This search looks for the strain along [11-20] under uniaxial stress at which the volume per atom of Ge2As2Te5 (P-3m1) equals 28.57 Å³, to within 0.02 Å³. All runs are done with rev-vdW-DF2 in CP2K. The available settings are 0, +1, +2 and +3 %, and no others can be run.

The first setting is 0 %, and it gives 28.38 Å³. The current result is too low, and stretching a crystal usually gives it more volume. The search therefore continues with +1 %, which gives 28.48 Å³. By a linear estimate from the last two runs, the target lies at about +1.9 %. The next run uses the nearest setting, +2 %, and gives 28.58 Å³. That meets the target within the tolerance, so the search finishes with three runs.